Which of 13 crystals of space group Im-3m that contain rhodium has a density of 6.877 g/cm³, within 0.200 g/cm³? The density is calculated for one candidate at a time, with r2SCAN in VASP. The table below gives the known mean atomic mass of every candidate.

| candidate | mean atomic mass (u) |
|---|---|
| Al4Co3Rh | 48 |
| TaNb3Rh12 | 106 |
| ZrV3Rh12 | 92 |
| Ta3NbRh12 | 117 |
| VRh12Sb3 | 103 |
| Mg4Au3Rh | 99 |
| Al4RhRu3 | 64 |
| Al4RhIr3 | 98 |
| TiV3Rh12 | 90 |
| NbV3Rh12 | 93 |
| Al4Ni3Rh | 48 |
| V3Rh12Sb | 94 |
| Mg4AuRh3 | 75 |

In crystals of space group Im-3m that contain rhodium, the mean atomic mass and the density mostly rise together, as earlier results show. Those with a higher mean atomic mass thus tend to have a higher density. This guided the search.

1. The first candidate is VRh12Sb3. Its density is 11.625 g/cm³.
2. The result is too high. The next crystal, Al4Co3Rh, has a lower mean atomic mass of 48 u. It yields 6.810 g/cm³.

The crystal meets the condition. The search took two runs.